**Screening crystals that contain titanium for a chosen formation energy**

Out of 12 crystals that contain titanium, we want the one with a formation energy of -0.606 eV/atom, within 0.100 eV/atom. Candidates are calculated in turn with MACE-MPA-0, using MACE 0.3.16. Earlier calculations give the mean nearest-neighbour distance of each candidate. The table below lists them.

| candidate | mean nearest-neighbour distance (Å) |
|---|---|
| TiTa2NbO8 (P-1) | 2.018 |
| TiTaN2 (P-6) | 2.049 |
| ZrTi2N3 (I4/mmm) | 2.090 |
| ZrTiGe2Se8 (Immm) | 2.543 |
| YTiGe (P4/nmm) | 2.818 |
| TiNbRe2 (C2/m) | 2.692 |
| Ti2V2SiGe (P4mm) | 2.559 |
| Ti2GaCu (I4/mmm) | 2.766 |
| HfTi3N4 (Cmmm) | 2.149 |
| TiSn3O8 (Pmmm) | 2.151 |
| Ba2CaTi3O9 (Cmmm) | 2.143 |
| Ti3Ta (Fm-3m) | 2.816 |

The choice follows a trend seen for crystals that contain titanium. Earlier results show that a larger mean nearest-neighbour distance mostly comes with a higher formation energy.

For Ti2GaCu, the first candidate, the formation energy is -0.296 eV/atom. That is too high, so the next pick has a smaller mean nearest-neighbour distance: TiNbRe2, at 2.692 Å. It gives -0.246 eV/atom. TiNbRe2 went the wrong way despite its mean nearest-neighbour distance. So mean nearest-neighbour distance alone does not decide it, and the search goes on. Since that is too high, we choose Ti2V2SiGe, with a smaller mean nearest-neighbour distance of 2.559 Å, and obtain -0.636 eV/atom. This is the crystal we were after, found after three runs.